Which of 13 crystals of space group C2/m has a maximum zone-centre phonon frequency without LO shift of 379.3 cm⁻¹, within 10.0 cm⁻¹? To find out, I calculated the maximum zone-centre phonon frequency without LO shift with GFN1-xTB in tblite for one candidate after another. From earlier calculations I already have the volume per atom of every candidate. They are listed here:

```
candidate  volume per atom (Å³)
SiGe3                      23.7
Ti5CN4                      9.3
HfTi3C4                    10.4
IrRu3O8                    10.8
Ti3CN2                      9.4
HfV3C4                      9.3
Ge3Sn                      26.2
Si3Ge2                     22.9
ZnGa4CdO8                  11.5
V3CN2                       8.4
CdPb5Se6                   26.1
SiGe2                      23.5
NbW6                       16.8
```

Earlier results show that, among crystals of space group C2/m, a larger volume per atom mostly goes with a lower maximum zone-centre phonon frequency without LO shift. This guided which candidate I tried next. The search began with ZnGa4CdO8, which gave a maximum zone-centre phonon frequency without LO shift of 516.8 cm⁻¹. That is too high, so I moved to a crystal with a larger volume per atom: Si3Ge2, at 22.9 Å³. It gave 434.8 cm⁻¹. The value lies above the target, so I went on to CdPb5Se6, whose volume per atom is larger (26.1 Å³). It gave 176.1 cm⁻¹. The last two results place the target at a volume per atom of about 23.6 Å³ on a straight line. Nearest among the remaining crystals is SiGe3 (23.7 Å³), which gave 382.4 cm⁻¹. Since this result is within the tolerance, I stopped here. This is the crystal the search was for.